Screening films with (100) faces that contain tantalum for a given density of states near the Fermi level

The aim is to find which of 11 films with (100) faces that contain tantalum has a density of states near the Fermi level of 1.351 states/eV per atom, to within 0.030 states/eV per atom. The density of states near the Fermi level is calculated for one candidate at a time with PBEsol in GPAW 26.7.0. The candidates and their mean nearest-neighbour distance, as obtained in earlier calculations, are tabulated below.

| candidate | crystal structure | film | mean nearest-neighbour distance (Å) |
|---|---|---|---|
| TaAlGa2(100) | – | 8 Å, Al at the surface | 2.672 |
| TaMoSi2Ge2(100) | C2/m | 4.1 Å | 2.536 |
| TaW(100) | – | 10 Å, Ta at the surface | 2.693 |
| TaGa3(100) | I4/mmm | 7.6 Å | 2.669 |
| TaNbAsP(100) | Imm2 | 8.4 Å | 2.482 |
| Ta2Nb3WC6(100) | C2/m | 4.7 Å | 2.150 |
| TiTa(100) | Cmmm | 4.9 Å | 2.723 |
| Zr2TaGe2(100) | P4/mbm | 6.9 Å | 2.677 |
| TaInPd6(100) | – | 8 Å, Ta at the surface | 2.652 |
| TaNbN2(100) | Imm2 | 7.3 Å | 2.129 |
| TiTa2W3(100) | – | 10 Å, Ti at the surface | 2.690 |

Earlier results for films with (100) faces that contain tantalum show that those with a larger mean nearest-neighbour distance mostly have a higher density of states near the Fermi level, and this guides the choice of candidates.

Starting with Zr2TaGe2(100) gives a density of states near the Fermi level of 1.050 states/eV per atom. With the value below the target, a candidate with a larger mean nearest-neighbour distance is needed, and TiTa(100) (2.723 Å) gives 1.372 states/eV per atom. This is the crystal that was sought, and the search ends here.